The target for Sr2ZnN2 (I4/mmm) is an in-plane stress of -3.0 GPa, within 0.3 GPa. The setting to find is the biaxial strain in the (100) plane, and PET-OMAD-S+D3(BJ) calculations in UPET are used for it. Keep in mind that runs are restricted to -2, -1, +1 and +2 %.

We start at +2 % and get 3.0 GPa. We are too high at the moment. Since more stretching needs more tensile stress, +1 % is the sensible next step. It comes out at 1.5 GPa. The last two runs, joined by a straight line, point to about -2.0 %. So the next run is at -2 %, the nearest setting available, and it gives -3.2 GPa. Good enough. The search is finished.